Using GPAW at the r2SCAN level, we calculate the minimum direct gap of 10 crystals of two elements one at a time until a value of 0.846 eV, within 0.080 eV, is found.

Earlier calculations provide the formation energy for every candidate, as summarised in the following table.

| candidate | structure | formation energy (eV/atom) |
|---|---|---|
| SiGe2 | Imma | 0.0137 |
| Na2Se | antifluorite | -1.2610 |
| Si5Ge7 | Pm | 0.0149 |
| Si3As4 | P-43m | -0.0545 |
| Y2O3 | P4_2/mcm | -3.5408 |
| GaN | wurtzite | -0.6131 |
| ZrS2 | I4_1/amd | -1.7380 |
| SrC2 | I4/mmm | -0.2057 |
| BP | zinc blende | -0.4795 |
| Si5Sn | P3m1 | 0.1067 |

Previous results for crystals of two elements reveal an inverse correlation: those with a higher formation energy mostly exhibit a smaller minimum direct gap. This informs the order of evaluation.

SrC2 is calculated first and gives 2.801 eV. With the value too high, a higher formation energy is sought, and Si5Sn (0.1067 eV/atom) is selected. It returns 0.700 eV. Joining the two most recent results with a straight line indicates a formation energy of roughly 0.0850 eV/atom. Si5Ge7, at 0.0149 eV/atom, is the closest remaining choice and returns 0.767 eV. The target is reproduced within the tolerance, and this crystal is accordingly selected.